Using PBEsol in VASP, we look for the biaxial strain in the (0001) plane that brings the volume per atom of Hf2Nb2CrN5 (R3m) to 10.09 Å³, within 0.02 Å³. Only the settings -4.5, -3, -1.5 and 0 % are available for runs.

The first run, at 0 %, gives 10.41 Å³.
The current value is too high. It is known that stretching a crystal usually gives it more volume, so −3 % is the sensible next step. The run at −3 % gives 10.09 Å³.
That is within the tolerance, and the search is complete.